This part of the data set asks at which pressure the band gap of MgZnIn4O8 (F-43m) reaches 1.566 eV, within 0.010 eV. The answer comes from calculations with PBE in VASP. Calculations exist at 0, 3, 6 and 9 GPa. Settings in between were not run.

The search starts at 0 GPa, where the result is 1.469 eV. The first run used a setting at one end of the available range, and its value came out too low. Only settings on one side of it remain, so the next run uses 6 GPa. It gives 1.658 eV. A linear estimate from the last two runs gives about 3.1 GPa. The next run is therefore at 3 GPa, the nearest available setting, and the result is 1.568 eV. This meets the target of 1.566 eV within the tolerance. The search took three runs in total.